To locate the biaxial strain in the (001) plane that brings the maximum zone-centre phonon frequency without LO shift of LaAlO3 (cubic perovskite) to 710.66 cm⁻¹ (tolerance 3.00 cm⁻¹), we carried out a series of PBE calculations with SIESTA. Calculations are available only at the following settings: 0, +0.8, +1.6 and +2.4 %.

The first run, at +1.6 %, gives 690.27 cm⁻¹.

The result is too low. Because one run does not reveal the trend, a further calculation at +0.8 % was carried out, giving 670.97 cm⁻¹.

A straight line through the last two runs reaches the target at about +2.45 %. The nearest available setting, +2.4 %, gives 708.59 cm⁻¹.

With the target of 710.66 cm⁻¹ reproduced within the tolerance, the search is complete.